At which pressure does LiV4BiO12 (P-1) have a lattice parameter a of 4.93 Å, to within 0.01 Å? Calculations with LAK in VASP 6.6.1 are used to answer this. At present, the calculations can be carried out at 0, 2.5, 5, 7.5 and 10 GPa only.

The search begins at 7.5 GPa, which gives 4.96 Å. Our value at this stage is too high, and pressure usually shortens the lattice parameters. The next setting is therefore 10 GPa, with a result of 4.93 Å. That is close enough to 4.93 Å, and the search stops after two runs.